Which biaxial strain in the (001) plane gives SiCN2 (Pmn2_1) the wanted mean nearest-neighbour distance

The aim was to find the biaxial strain in the (001) plane at which the mean nearest-neighbour distance of SiCN2 (Pmn2_1) reached 1.563 Å, within 0.001 Å. Calculations with optB88-vdW in CP2K 2026.2 were used. Runs were possible only at 0, +1, +2 and +3 %.

The first run, at 0 %, gave 1.551 Å.
The last value came out too low. As stretching a crystal usually moves its atoms apart, the appropriate side was clear, and +2 % produced 1.562 Å.
The result fell inside the tolerance, so no further runs were made. The search took two runs.